At which strain along [010] under uniaxial stress does the volume per atom of ZnSnAsP (Pmm2) come to 23.246 Å³, within 0.010 Å³? This is found out here by a series of calculations with revPBE+D3(BJ), carried out in GPAW 26.7.0. For this question, the settings at which runs can be carried out are -1, -0.5, 0, +0.5 and +1 %, and no others.

At 0 %, the first run gives 23.332 Å³.

A value that is too high has been obtained. As stretching a crystal usually gives it more volume, the next run is made at -1 %. This run yields 23.223 Å³.

At -1 % and 0 %, one result is above the target and the other below it. A run at -0.5 %, between the two, gives 23.278 Å³.

For the target of 23.246 Å³, the two neighbouring settings -1 % and -0.5 % bracket the value, but each misses it by more than the tolerance. The closest result is therefore taken: 23.223 Å³, obtained with -1 %. A linear estimate places the target at about -0.79 %.